Tuning the volume per atom of Mg2ZnHgO4 (P4/mmm) by biaxial strain in the (100) plane

I want the biaxial strain in the (100) plane at which the volume per atom of Mg2ZnHgO4 (P4/mmm) reaches 11.32 Å³, within 0.01 Å³. I calculate it with r2SCAN in VASP. Only 0, +0.5, +1 and +1.5 % can be computed, so I stay with those.

I start at 0 %. It gives 11.21 Å³. I need to correct a value that is too low. Given that stretching a crystal usually gives it more volume, the setting to try is +0.5 %. It yields 11.24 Å³. A linear estimate gives about +1.83 %. I take +1.5 %, the nearest setting, and get 11.34 Å³. The results at +0.5 % and +1.5 % bracket the target. At +1 %, between them, I get 11.29 Å³. No setting meets the tolerance. The target lies between the results of +1 % and +1.5 %, but neither is close enough. The closer one is +1.5 %, with 11.34 Å³. A straight line between the two results reaches 11.32 Å³ at about +1.30 %.